The task is to find the strain along [0001] under uniaxial stress that brings the mean nearest-neighbour distance of MgZnO2 (P3m1) to 1.9815 Å, within 0.0004 Å, with PBEsol calculations in VASP 6.6.1. No settings other than 0, +1.5, +3 and +4.5 % were accessible to the calculations.

The first run, at 0 %, gives 1.9732 Å. The result is too low, and because stretching a crystal usually moves its atoms apart, the search moves to +1.5 %, where the value is 1.9753 Å. The direction was right but the step too small, so +3 % is tried next, giving 1.9782 Å. By a linear estimate from the last two runs, the target lies at about +4.7 %. The nearest setting, +4.5 %, yields 1.9816 Å. This is close enough to the target, and four runs suffice.